# Screening of crystals that contain gallium for a target longitudinal speed of sound

We searched 9 crystals that contain gallium for a crystal whose longitudinal speed of sound equals 4.5 km/s to within 0.1 km/s, calculating one candidate at a time with PET-OMat-S in UPET 0.3.1.

For each candidate, the mean nearest-neighbour distance was already available from earlier calculations and is listed here.

| candidate | structure | mean nearest-neighbour distance (Å) |
|---|---|---|
| ScAl2GaN4 | P4/mmm | 2.05 |
| Ga2FeO4 | spinel | 2.03 |
| Ga2InAs2P | Imm2 | 2.45 |
| Y5Ga2N7 | R3m | 2.15 |
| AlGaCu | half-Heusler | 2.50 |
| LuScGaAu | F-43m | 3.00 |
| Al3Ga5C6 | Pm | 2.00 |
| GaP | zinc blende | 2.38 |
| Ga5SbAs4 | R3m | 2.51 |

Earlier results for crystals that contain gallium showed that those with a larger mean nearest-neighbour distance mostly had a lower longitudinal speed of sound. This guided the choice of candidates.

The first candidate was Y5Ga2N7, for which the longitudinal speed of sound came out as 5.7 km/s.

The value was above the target. A crystal with a larger mean nearest-neighbour distance, GaP at 2.38 Å, was calculated next and yielded 5.9 km/s.

For GaP, the value moved away from the target in spite of the rule of thumb. Other factors besides the mean nearest-neighbour distance evidently played a role, and further candidates were calculated. As the last result was too high, the search moved to a larger mean nearest-neighbour distance and took Ga5SbAs4 (2.51 Å), giving 4.5 km/s.

This matched the target of 4.5 km/s within the tolerance, so this crystal was the one being looked for.